# Adjusting the biaxial strain in the (11-20) plane until InTlS2 (P6_3/mmc) has the required volume per atom

The question is which biaxial strain in the (11-20) plane gives InTlS2 (P6_3/mmc) a volume per atom of 23.10 Å³, to within 0.04 Å³. I answered it with PBEsol calculations in VASP. Runs are only available at -1, 0, +1 and +2 %.

At 0 % the result is 23.33 Å³. The value is too high, and since stretching a crystal usually gives it more volume, the next run uses -1 %. It gives 23.07 Å³. That meets the target of 23.10 Å³ within the tolerance, so no further runs are needed. Between the runs, exactly 23.10 Å³ corresponds to about -0.88 % by interpolation.